## Determination of the pressure yielding a specified band gap for CsInO2 (P6_3/mmc)

A band gap of 3.809 eV, within 0.030 eV, was sought for CsInO2 (P6_3/mmc) by varying the pressure. All runs were performed with HSE06@PBE in GPAW 26.7.0. The crystal structures had previously been relaxed with PBEsol. Results can be obtained at 0, 4, 8 and 16 GPa, and at no other settings.

The calculation at 0 GPa, the first of the series, gave 3.597 eV. With the first run placed at the end of the range and its value found to be too low, the settings on one side were excluded. The calculation at 8 GPa followed and gave 3.991 eV. A straight line through the last two runs reaches the target at about 4.3 GPa. The nearest available setting, 4 GPa, gave 3.809 eV. This result is within the tolerance, so the search was concluded.